**ZnHg2Te3 (Imm2): finding the share of Te replaced by S that gives the wanted mean nearest-neighbour distance**

We want the mean nearest-neighbour distance of ZnHg2Te3 (Imm2) to be 2.74 Å, give or take 0.02 Å. The setting we change is the share of Te replaced by S. Each run is a PBE calculation in the unnamed plane-wave code. The calculations can be done at 0, 33.3, 66.7 and 100 %. No other settings are available.

Our first setting is 66.7 %. It gives 2.49 Å. The result is too low. To see which way to go, we need a second run. At 100 % we get 2.44 Å. The value moved away from the target. We turn around and try 0 %. It gives 2.75 Å. That is within the tolerance, so the search stops here. For exactly 2.74 Å, we would need about 2.6 %, by interpolation between the runs.